Runs with GFN1-xTB in tblite 0.8.0 are used to find the biaxial strain in the (0001) plane at which Al5As3P2 (R3m) reaches a volume per atom of 21.51 Å³. A deviation of up to 0.03 Å³ is accepted. Calculations are available only at -1, -0.5, 0, +0.5 and +1 %.

Run 1 is at +1 % and gives 21.79 Å³. A result that is too high calls for a change of setting. The change is chosen because stretching a crystal usually gives it more volume. 0 % is taken next. It yields 21.49 Å³. This value is close enough to the target. The search is complete.